Goal: a density of 4.748 g/cm³ for Sr2CaMoO6 (Fm-3m), within 0.009 g/cm³, by tuning the pressure. Calculations: PBE in VASP. My runs have to be done at one of 0, 1.5, 3 and 4.5 GPa.

I started at 4.5 GPa and got 4.860 g/cm³. So far the result is too high. I know that pressure raises the density, so the next setting to try was 3 GPa. It gave 4.806 g/cm³.

By a straight line through the last two results, the target lies at about 1.4 GPa. I ran the nearest setting, 1.5 GPa, and got 4.749 g/cm³. Close enough to 4.748 g/cm³. Search done.